At what biaxial strain in the (0001) plane does Pt2TeSe3 (P3m1) reach a mean nearest-neighbour distance of 2.598 Å, to within 0.001 Å? Calculations with rev-vdW-DF2 in VASP can settle this. For this one, runs can be done at -2.4, -1.6, -0.8 and 0 % and nowhere in between.

Starting at 0 %, the run gives 2.611 Å. The value so far is too high. Since stretching a crystal usually moves its atoms apart, the next setting to try is -0.8 %, and that gives 2.606 Å. A linear estimate from the last two runs says about -2.08 %. So the next run is at -2.4 %, the nearest available, giving 2.598 Å. So -2.4 % does it, with 2.598 Å. That took three runs in total.